# Screening crystals of three elements for a specified minimum direct gap

Among 11 crystals of three elements, a minimum direct gap of 2.535 eV, within 0.200 eV, is sought. Each candidate is calculated in turn with LAK in VASP 6.6.1. The mean nearest-neighbour distance of each candidate, known from earlier calculations, is listed below.

```
candidate         mean nearest-neighbour distance (Å)
TiGeO4 (F-43m)                                 1.7653
Al2BAs3 (I-4m2)                                2.3286
NbPO5 (C2/c)                                   1.6436
BaMgTe4 (P2_1/c)                               2.9699
TlSbO3 (R-3)                                   2.1181
MgPbSe2 (I4/mcm)                               2.7951
KMnBi (P4/nmm)                                 3.1829
MgSnO2 (P2_1/m)                                2.0302
Pb2SeS (P4/mmm)                                3.0972
Ga4SbP3 (P6_3mc)                               2.4337
Al3BN4 (P3m1)                                  1.7651
```

Within crystals of three elements, earlier results show mean nearest-neighbour distance and minimum direct gap mostly moving in opposite directions, a larger mean nearest-neighbour distance with a smaller minimum direct gap. This guides the search.

1. Starting with NbPO5 gives a minimum direct gap of 3.366 eV.
2. Too high. Next is a crystal with a larger mean nearest-neighbour distance: TlSbO3, at 2.1181 Å. It gives 3.226 eV.
3. The value lies above the target, so Al2BAs3 is chosen for its larger mean nearest-neighbour distance, 2.3286 Å. It yields 1.411 eV.

After three runs, no crystal was found. The results so far and the guiding rule place the mean nearest-neighbour distance of the wanted crystal between 2.1181 Å and 2.3286 Å. None of the remaining candidates lies in this interval. The nearest value was that of TlSbO3, 3.226 eV.